We look for the biaxial strain in the (100) plane at which WMo3Se3S5 (Cm) has a strain normal to the plane of -0.23 %, within 0.04 %, and run PET-MAD-S 1.6+D3(BJ) calculations in UPET 0.3.1 to find it. We pick the answer from -1.5, -0.75, +0.75 and +1.5 %, because those are the only settings we can run.

Starting at -1.5 %, we obtain 0.46 %.

With the value too high, we turn to -0.75 %, because a crystal that is stretched in a plane usually gets thinner across it. This run gives 0.20 %.

Fitting a straight line to the last two runs puts the target near +0.49 %. We take +0.75 %, the closest setting, which yields -0.20 %.

This meets the target of -0.23 % within the tolerance, which ends the search after three runs.